Which of 12 crystals that contain indium has an elastic constant C11 of 194.5 GPa, within 7.0 GPa? The elastic constant C11 is calculated with PET-MAD-S 1.6 in UPET, one candidate at a time. Values of formation energy from prior calculations are available for all candidates:

```
candidate      structure  formation energy (eV/atom)
Ga5In3P8            P3m1                       -0.42
Li3In              Fm-3m                       -0.28
In2CuAsS2          I-4m2                       -0.54
Al2In3Sb3As2         R3m                       -0.29
Al2In3Sb4P           R3m                       -0.22
In5AsP4              R3m                       -0.37
Ga2In4Sb3P3         P3m1                       -0.21
Lu6ZnInC2         P4/mmm                       -0.60
InAg3         Cu3Au type                       -0.03
YAl4InN6            P3m1                       -1.24
InF3           ReO3 type                       -2.80
Ga6InSb7             R3m                       -0.23
```

For crystals that contain indium, previous results indicate that the elastic constant C11 is mostly lower where the formation energy is higher. Candidates are chosen accordingly. For the first candidate, In2CuAsS2, the elastic constant C11 is found to be 112.8 GPa. The value lies below the target. The next candidate has a lower formation energy: YAl4InN6, at -1.24 eV/atom, which gives 288.9 GPa. The last two results, joined by a straight line, point to a formation energy near -0.86 eV/atom. The closest remaining candidate, Lu6ZnInC2 (-0.60 eV/atom), gives 196.1 GPa. This crystal is the one sought, and the search ends here.